This entry searches 12 crystals that contain iodine for a volume per atom of 19.49 Å³ within 0.40 Å³, calculating one candidate at a time by PBEsol in VASP. Each candidate's mean atomic mass is given below. These values are known before the search starts.

```
candidate,mean atomic mass (u)
CuAg3I4 (P-43m),111.8
NaI (CsCl type),74.9
BaSrI2F2 (P2_1/m),86.1
Ca2PI (P3m1),59.5
K3I2Br (P4/mmm),75.2
CsIF2 (R-3m),74.5
Ba2CuIO2 (R-3m),82.9
KHgI3 (cubic perovskite),124.1
LiI (CsCl type),66.9
AgHgTeI (Pmma),140.7
MgZnBiI (P3m1),106.4
Cs2IBrO6 (Cm),56.9
```

Among crystals that contain iodine, a higher mean atomic mass has mostly gone with a larger volume per atom in earlier results. I let this guide which candidate to try.

A first calculation, for CuAg3I4, gives a volume per atom of 31.53 Å³. That is too high, so I turn to a crystal with a lower mean atomic mass: Cs2IBrO6, whose mean atomic mass is 56.9 u. It gives 19.60 Å³. So this is the crystal the search was meant to find.